### Which thickness of a film with (10-10) faces brings the minimum direct gap of InP (wurtzite) to a set value

At which thickness of a film with (10-10) faces does InP (wurtzite) have a minimum direct gap of 1.873 eV, within 0.050 eV? To find out, we run LDA calculations in SIESTA at several settings. Here the available settings are 3.6, 7.3, 10.9 and 14.6 Å, and results exist for no others.

The search opens with a run at 10.9 Å, which gives 1.087 eV. The value is below the target, but one run alone does not show the direction, so we try 3.6 Å next and obtain 1.897 eV. The result agrees with 1.873 eV to within the tolerance, and no further runs are needed.